Among 13 crystals that contain selenium, which has a band gap of 0.91 eV? We accept a deviation of 0.04 eV. The band gap comes from LDA calculations in CP2K, one candidate at a time.

Each candidate's formation energy, taken from earlier calculations:

\begin{tabular}{lrr}
\hline
candidate & structure & formation energy (eV/atom) \\
\hline
GaAgSeS & I2\_12\_12\_1 & -0.508 \\
Sn4Se3S5 & R3m & -0.417 \\
Zn4TeSeS2 & Pm & -0.699 \\
Mg3SiSe & P3m1 & -0.273 \\
Sc2Se3 & R-3m & -1.735 \\
ZrSe & NiAs type & -1.465 \\
In2TeSe & P4/mmm & -0.145 \\
Ga2SeS & P-3m1 & -0.658 \\
MgMnSeS & Pmm2 & -0.817 \\
MgAlGa3CdSe8 & R3m & -0.631 \\
SbAs3Te3Se3 & Pm & -0.062 \\
Sc2SeO2 & I4/mmm & -3.203 \\
Hg6TeSeS4 & P3m1 & -0.214 \\
\hline
\end{tabular}

For crystals that contain selenium, earlier results show that a higher formation energy mostly goes with a smaller band gap. This guides the choice.

Starting with SbAs3Te3Se3, we obtain 0.00 eV.

This lies below the target. We move to a lower formation energy and pick Sc2Se3 (-1.735 eV/atom). It gives 0.90 eV.

Sc2Se3 meets the target with 0.90 eV, after two runs.